The question is which of 12 crystals of space group Amm2 that contain oxygen has a density of states near the Fermi level of 0.137 states/eV per atom, within 0.010 states/eV per atom. The density of states near the Fermi level is calculated with r2SCAN in VASP, one candidate at a time. All structures were first relaxed with PBEsol and then used for these calculations.

Known values of mean atomic mass for the candidates are as follows.

| candidate | mean atomic mass (u) |
|---|---|
| TiNbPb2O6 | 65.12 |
| RuWO5 | 52.13 |
| IrMoO5 | 52.60 |
| WMoO5 | 51.40 |
| VWO5 | 44.97 |
| TiWO5 | 44.53 |
| BaSrTa2O6 | 68.28 |
| TaWO5 | 63.54 |
| Sr2ZrRuO6 | 46.35 |
| BaSrRu2O6 | 52.31 |
| IrWO5 | 65.15 |
| WGeO5 | 48.07 |

Earlier results for crystals of space group Amm2 that contain oxygen show that those with a higher mean atomic mass mostly have a higher density of states near the Fermi level, and this guides the choice of candidates.

The search opens with TiNbPb2O6, at 0.273 states/eV per atom. A value that is too high calls for a lower mean atomic mass, so IrMoO5, whose mean atomic mass is 52.60 u, is calculated next, giving 0.242 states/eV per atom. The value is too high, which points to a lower mean atomic mass. The next candidate, VWO5 at 44.97 u, gives 0.212 states/eV per atom. With the result above the target, the search moves to a lower mean atomic mass and takes TiWO5 (44.53 u), which gives 0.069 states/eV per atom. At this point the search is closed without a result. Its guiding rule and the values obtained so far require mean atomic mass between 44.53 u and 44.97 u. The untried candidates all lie outside this window. The nearest computed value was TiWO5's, at 0.069 states/eV per atom.